Which of these 14 crystals that contain niobium has a minimum direct gap of 1.00 eV, give or take 0.09 eV? We go through them one by one, computing the minimum direct gap with PBEsol in the unnamed code. From earlier calculations we already know the mean nearest-neighbour distance of each candidate, which is listed here:

```
candidate	structure	mean nearest-neighbour distance (Å)
NbGaO4	Cmmm	1.975
TaNbO5	C2/m	1.926
LaNbSe4	I4_1/a	2.516
NbBiO4	P-4m2	2.121
Ta3NbO10	Amm2	1.866
LiLaNb2O7	I-4m2	2.006
LaNb2AgO7	I-4m2	2.027
TaNbN2	Imm2	2.206
TaNbV2O10	Pm	1.773
NbSbO4	Cmmm	2.027
NbGaPb2O6	Amm2	2.036
Nb2Hg2O7	Fd-3m	2.050
NbAlO4	Pbcn	1.887
KLiNb2O6	R3m	1.980
```

Earlier results for crystals that contain niobium show that a larger mean nearest-neighbour distance mostly goes with a smaller minimum direct gap, and we use that to pick the next candidate.

The first calculation is for TaNbV2O10, and the result is 1.89 eV.

The result is too high, so a crystal with a larger mean nearest-neighbour distance comes next: NbGaO4, with a mean nearest-neighbour distance of 1.975 Å. It gives 1.59 eV.

The value lies above the target. A crystal with a larger mean nearest-neighbour distance should help, so Nb2Hg2O7 (2.050 Å) is next, giving 0.99 eV.

So the search stops here, since this crystal is the one we were after, found after three runs.